Adjusting the strain along [1-100] under uniaxial stress to set the volume per atom of NbWTe2S2 (P3m1)

We seek the strain along [1-100] under uniaxial stress at which NbWTe2S2 (P3m1) has a volume per atom of 21.29 Å³, to within 0.01 Å³, and determine it with PBE+D3(BJ) calculations in the unnamed plane-wave code. For this question the available settings are -1, -0.5, 0, +0.5 and +1 %, and the answer must be drawn from among them.

A first calculation at 0 % yields 21.43 Å³. It helps here to recall that stretching a crystal usually gives it more volume. The value obtained so far is too high, so the next run uses -0.5 %, on the side this indicates, and yields 21.37 Å³.

By a linear estimate from the two latest runs the target lies at about -1.17 %, so the next run is made at -1 %, the nearest setting available. It gives 21.29 Å³. This lies within the tolerance of the target, so the search ends after three runs.